**What biaxial strain in the (0001) plane gives LaZrBr2 (R3m) the strain normal to the plane we are after**

You wanted to know what biaxial strain in the (0001) plane brings the strain normal to the plane of LaZrBr2 (R3m) to −0.242 %, give or take 0.060 %. I ran PBE+D3(BJ) calculations in VASP to find out. The calculations can only be run at -1, -0.5, +0.5 and +1 %.

At −1 %, the starting point, the result was 0.554 %.

So far the value had come out too high. As a crystal that is stretched in a plane usually gets thinner across it, the sensible next step was +0.5 %, and that run gave −0.277 %.

That falls within the tolerance, so no further runs were needed.

Exactly −0.242 % would, by interpolation between the runs, correspond to about +0.437 %.